The aim is to find the biaxial strain in the (0001) plane that brings the density of Ta2Nb2VN5 (P-6m2) to 11.2 g/cm³, to within 0.1 g/cm³. Each run is a calculation with r2SCAN in VASP. Calculations are available only at -3, -1.5, 0, +1.5 and +3 %.

A first run at 0 % yields 10.6 g/cm³. The value found up to this point is too low. Stretching a crystal usually lowers its density, so the search moves to -1.5 %, where the result is 10.9 g/cm³.

On a straight line through the last two runs, the target falls at roughly -3.0 %. The next run is therefore at -3 %, which gives 11.2 g/cm³. That is close enough to the target of 11.2 g/cm³, and the search stops here.